Here I try to find, out of 11 crystals of four elements, one whose effective hole mass is 2.941 mₑ within 0.090 mₑ. Each candidate is calculated separately with r2SCAN in GPAW 26.7.0.

For each candidate, the band gap is available from earlier calculations:

| candidate | structure | band gap (eV) |
|---|---|---|
| ZnCd5SeS5 | P2 | 1.507 |
| BePb2SeS2 | P3m1 | 0.882 |
| MgZn2Hg2S5 | Imm2 | 1.479 |
| Na6ZnSe2S2 | Cmc2_1 | 2.415 |
| CdAgAsS3 | Cc | 1.926 |
| YTaNi2Sn2 | R3m | 0.445 |
| ZrHf2TiO8 | Cm | 3.345 |
| LuYSi2O7 | C2 | 5.390 |
| AlGa2P2N | I-4m2 | 1.055 |
| HfAl2PbO6 | P4/mmm | 2.531 |
| Ca2Mg4Bi3Sb | P3m1 | 1.141 |

In earlier results for crystals of four elements, the effective hole mass mostly rises with the band gap, so a larger band gap points to a larger effective hole mass. I picked candidates on that basis.

For YTaNi2Sn2, the first candidate, I get 0.672 mₑ.

Since the value is below the target, I choose ZrHf2TiO8, whose band gap is larger at 3.345 eV. Its result is 2.904 mₑ.

This crystal meets the target of 2.941 mₑ, which ends the search.